We looked for an elastic constant C33 of 444.2 GPa, within 10.0 GPa, among 14 crystals that contain indium. One candidate at a time was calculated with PET-MAD-S 1.6 in UPET.

The following table reports, for each candidate, the volume per atom obtained in earlier calculations.

| candidate | volume per atom (Å³) |
|---|---|
| GaIn2As2P (I-4m2) | 25.63 |
| Zr2TiIn (P4/mmm) | 21.36 |
| NaInBr4 (R-3m) | 28.87 |
| InBN2 (P-4m2) | 9.95 |
| AlGa4InP6 (P3m1) | 21.18 |
| Sc3InN4 (I4/mmm) | 11.66 |
| InAuPd2 (P-3m1) | 17.26 |
| NaInICl (P4/mmm) | 34.41 |
| In2CS (R-3m) | 16.81 |
| AlInTe2 (R-3m) | 28.60 |
| InAuS2 (P3m1) | 24.49 |
| In5SbAs3P (R3m) | 29.07 |
| RbSrInP2 (P-4m2) | 37.38 |
| AlIn4Sb5 (R3m) | 33.83 |

For crystals that contain indium, earlier results indicate that the elastic constant C33 is mostly lower where the volume per atom is larger. The choice of candidates follows this trend. For the first candidate, GaIn2As2P, the elastic constant C33 came out as 88.8 GPa. Since the value was below the target, we chose a crystal with a smaller volume per atom. The choice was InBN2, at 9.95 Å³, which gave 445.6 GPa. It is therefore the crystal that was looked for. The search required two runs.